To find a crystal with an effective hole mass of 2.14 mₑ, within 0.10 mₑ, candidates from a set of 13 crystals of two elements are calculated one by one. The calculations use optB88-vdW in CP2K 2026.2.

The following table collects the band gap of the candidates, as found in earlier calculations.

| candidate | structure | band gap (eV) |
|---|---|---|
| HfO2 | I4_1/amd | 4.541 |
| CdSe | wurtzite | 0.433 |
| Lu2S3 | R-3c | 2.416 |
| HgF2 | fluorite | 0.913 |
| SiO2 | I4_1/amd | 5.894 |
| CdS | zinc blende | 0.884 |
| MoTe2 | R3m | 0.769 |
| SnC | P6_3mc | 1.210 |
| GeO | Pnma | 1.617 |
| WSe2 | P6_3/mmc | 1.023 |
| MgO | P4/mmm | 1.694 |
| TiO2 | Pbcn | 2.573 |
| NaS | P6_3/mmc | 1.103 |

The choice of candidates is guided by earlier results for crystals of two elements. In these, a larger band gap has mostly come with a larger effective hole mass. First, Lu2S3 is calculated. Its effective hole mass is 0.51 mₑ. Too low, so the next choice is SiO2, whose band gap is larger (5.894 eV). The result is 2.51 mₑ. By a linear estimate from the last two results, the target corresponds to a band gap near 5.251 eV. The closest remaining candidate is HfO2 (4.541 eV), which yields 1.80 mₑ. This search did not find a matching crystal in three runs. Its results, read together with the search rule, place the wanted band gap between 4.541 eV and 5.894 eV. No untried candidate has a band gap within those bounds. The closest value obtained was 1.80 mₑ, for HfO2.